Goal: a minimum direct gap of 1.81 eV (within 0.04 eV) for WS2 (P6_3/mmc), reached by changing the biaxial strain in the (0001) plane. Calculations were done with rSCAN in GPAW. Structure relaxation had been done in advance, with PBE+D3(BJ). The possible settings were -2.4, -1.2, 0, +1.2 and +2.4 %, and runs were restricted to these.

The search began at 0 %. The result was 1.95 eV. The value was above the target. Since the direction was not yet known, we tried +1.2 % next and got 1.78 eV. The value was within the tolerance, so we stopped after two runs. Between the runs, interpolation placed exactly 1.81 eV at about +0.99 %.